This entry tracks a search for the strain along [100] under uniaxial stress that brings the mean nearest-neighbour distance of GaIn3Te3Se (Immm) to 2.8987 Å, within 0.0004 Å, using PET-OMAD-S calculations in UPET 0.3.1. Bear in mind that we can only look at 0, +0.8, +1.6 and +2.4 %, since those are the settings for which runs can be done here.

The search begins at 0 %, which gives 2.9074 Å. The first run sat at one end of the available settings and its value came out too high. That leaves only the settings on one side, so the next run uses +1.6 %, which gives 2.9038 Å. Still short of the target, though in the right direction. A run further along, at +2.4 %, yields 2.8985 Å. That is close enough to the target of 2.8987 Å, and the search ends.

For reference, here are the runs from this entry in the order in which they were done.

```
strain (%)  mean nearest-neighbour distance (Å)
0                                        2.9074
1.6                                      2.9038
2.4                                      2.8985
```